# Finding the biaxial strain in the (001) plane that gives Ti2ZnPd (P4/mmm) the mean nearest-neighbour distance I want

To find the biaxial strain in the (001) plane at which Ti2ZnPd (P4/mmm) has a mean nearest-neighbour distance of 2.704 Å (within 0.001 Å), I ran a series of PBEsol calculations with VASP. Runs are only possible at -1, 0, +1 and +2 %, so the answer has to come from one of those settings.

Starting at 0 %, the calculation yields 2.698 Å.

At this point the result is too low. We know that stretching a crystal usually moves its atoms apart, so the search moves to +1 %, and that run gives 2.704 Å. That falls within the tolerance, so no further runs are needed.